We want the minimum direct gap of BN (P6_3/mmc) at 3.501 eV, within 0.008 eV, and need the strain along [1-100] under uniaxial stress that gets us there. Method: rev-vdW-DF2, program: VASP. The available settings are limited to -1, 0, +1 and +2 %, and the answer must be sought among these.

First run at +1 %: 3.483 eV.
That falls short, but one run isn't enough to pick a direction. At 0 % we get 3.521 eV.
Neither 0 % nor +1 % gets within the tolerance of the target, although 3.501 eV lies between their results and the two settings are neighbours. The nearer one is +1 %, with 3.483 eV. A straight line through both results crosses 3.501 eV at about +0.5 %.